Lattice parameter b of NaLiMg2F6 (Amm2) as a function of pressure

The workflow varies the pressure for NaLiMg2F6 (Amm2). It stops when the calculated lattice parameter b is within 0.005 Å of 2.891 Å. All runs use r2SCAN in VASP. The available settings are limited to 0, 2.5, 5 and 10 GPa.

The first run is at 0 GPa. It gives 2.940 Å.

The current value is too high. It is known that pressure usually shortens the lattice parameters. The search therefore moves to 5 GPa, which gives 2.888 Å. This meets the tolerance. The workflow ends the search.